Which of 11 crystals of space group Cm has a band gap of 1.636 eV, within 0.060 eV? We calculate the band gap with MS2 in GPAW, one candidate at a time. The atomic positions and cells were first relaxed with PBE. The mean atomic mass is already known for each candidate. The table lists it.

```
candidate,mean atomic mass (u)
AlGa2InSb4,96.0
Nb2SbPS2,67.1
SiSn,73.4
Al2GaP3,36.1
In4B3P7,50.6
AlGa2InP4,50.6
Al3Ga2SbP4,46.6
Si5SnC6,27.6
AlGa2InAs4,72.6
Ga4B3P7,37.7
Si7Ge4Sn3,60.2
```

For crystals of space group Cm, a higher mean atomic mass mostly means a smaller band gap. We use this to choose the next candidate.

First candidate: SiSn. Result: 0.000 eV. This is too low. So the next crystal should have a lower mean atomic mass. We take Si5SnC6, with mean atomic mass 27.6 u. It gives 1.613 eV. The result is within the tolerance of the target. We have found the crystal.